# Determination of the biaxial strain in the (0001) plane that yields a prescribed band gap in Si2Ge (P-3m1)

For Si2Ge (P-3m1), the biaxial strain in the (0001) plane giving a band gap of 1.44 eV within 0.02 eV is searched for, using PBE0 as implemented in PySCF 2.15.1. The crystal structures had previously been relaxed with PBEsol. The settings considered here are restricted to 0, +1.2, +2.4 and +3.6 %.

A first calculation at 0 % gives 1.90 eV. The first calculation used the setting at one end of the range and gave a value above the target. The search was accordingly restricted to the remaining side, where +1.2 % yielded 1.86 eV.

Since the target was approached but not reached, the setting is moved further, to +3.6 %, resulting in 1.45 eV. The target is thus reached within the tolerance, and the search was completed after three runs.